The question for this entry: which of 13 crystals of four elements has a formation energy of -2.4199 eV/atom, within 0.1000 eV/atom? We calculate the formation energy with PBE in VASP 6.6.1, one candidate at a time.

From earlier calculations we already know the mean nearest-neighbour distance of every candidate. Here they are:

| candidate | structure | mean nearest-neighbour distance (Å) |
|---|---|---|
| MnRhBiAs | P3m1 | 2.61 |
| CaLaTi2O6 | Fm-3m | 2.12 |
| Na2LiAlF6 | Fm-3m | 2.01 |
| MgMn2Al4Ni | Pmmm | 2.61 |
| Sc4Se2SO3 | C2 | 2.27 |
| Ba2ZrTiO6 | P4/mmm | 2.20 |
| Fe2Co4SiPb | R-3m | 2.38 |
| Al3InAs3N | Cm | 2.30 |
| Y2TaPO8 | Cm | 1.88 |
| RbZn2AsS | I-4m2 | 2.52 |
| VWCO | P3m1 | 1.95 |
| Nb3GeS4O | P-6m2 | 2.35 |
| RbRu2BiO6 | P4/mmm | 2.13 |

A useful guide for crystals of four elements: in earlier results, a larger mean nearest-neighbour distance mostly came with a higher formation energy. We choose candidates with this in mind. We begin with Ba2ZrTiO6 and obtain -3.2123 eV/atom. To bring the value up we choose a larger mean nearest-neighbour distance: Nb3GeS4O has 2.35 Å and gives -0.5431 eV/atom. A straight line through the last two results puts the target at a mean nearest-neighbour distance of about 2.24 Å. Of the candidates left, Sc4Se2SO3 comes nearest (2.27 Å), and it gives -2.3769 eV/atom. The result lies within the tolerance, so this crystal is the one we wanted.